For PI3 (R-3), we seek the pressure that yields a density of 5.6 g/cm³ to within 0.1 g/cm³, by means of r2SCAN+D3(BJ) calculations in VASP 6.6.1. The search is restricted to the discrete settings 0, 2, 4 and 8 GPa.

Starting at 0 GPa, we obtain 4.3 g/cm³. The present value is too low. Because pressure raises the density, the appropriate next setting is 2 GPa, and this yields 5.1 g/cm³. A linear estimate based on the last two runs places the target near 3.2 GPa. The closest setting available is 4 GPa, which yields 5.6 g/cm³. At 4 GPa, the value of 5.6 g/cm³ lies within tolerance, concluding the search after three runs.

For reference, the complete set of runs is given below in order of execution.

```
pressure (GPa),density (g/cm³)
0,4.3
2,5.1
4,5.6
```